### Finding the strain along [100] under uniaxial stress at which CuBiS2 (Pnma) reaches a target band gap

We determine at what strain along [100] under uniaxial stress the band gap of CuBiS2 (Pnma) comes to 0.56 eV within a tolerance of 0.01 eV. The calculations are carried out with PBE in VASP. Only the settings -3, -1.5, 0, +1.5 and +3 % are admissible in the runs, which means that the search proceeds over these values alone.

The search opens with a run at +3 %, which gives 0.39 eV. The extreme setting used in the first run produced a value that was too low, which leaves only one side of the range open. The run with +1.5 % follows and gives 0.44 eV.

A linear estimate based on the two latest runs puts the target near −2.1 %. Running at −1.5 %, the nearest available setting, we obtain 0.56 eV. This lies within the tolerance around the target of 0.56 eV, so the search ends here after three runs.